Using PBEsol in the unnamed plane-wave code, I searched for the pressure at which La2TiFeS6 (Fm-3m) has a density of 5.289 g/cm³, within 0.010 g/cm³. As for the grid, it covers 0, 1.5, 3, 4.5 and 6 GPa and nothing in between, since no other settings could be run.

First try: 0 GPa, which gives 5.090 g/cm³. So far the result is too low, and pressure raises the density. That points to 3 GPa, and running it gave 5.227 g/cm³. Based on a straight line through the previous two runs, about 4.4 GPa should do it. Running at 4.5 GPa, the nearest option, gives 5.292 g/cm³. With that, the target is met within tolerance and no further runs are needed.